## Protocol: the biaxial strain in its plane needed for a target ionisation energy of Sb2Te3 (single layer)

The question is at which biaxial strain in its plane the ionisation energy of Sb2Te3 (single layer) reaches 4.867 eV, within 0.030 eV. I answer it with PBE calculations in GPAW 26.7.0. The protocol allows runs at -3, -1.5, 0, +1.5 and +3 % and at no other settings.

I begin with a run at 0 % and obtain 5.013 eV. Too high so far. Since a single point does not tell me the direction, I run at -1.5 % as well and obtain 4.866 eV. This is within the tolerance, so I stop here. Interpolated between the runs, the value of exactly 4.867 eV lies at about -1.49 %.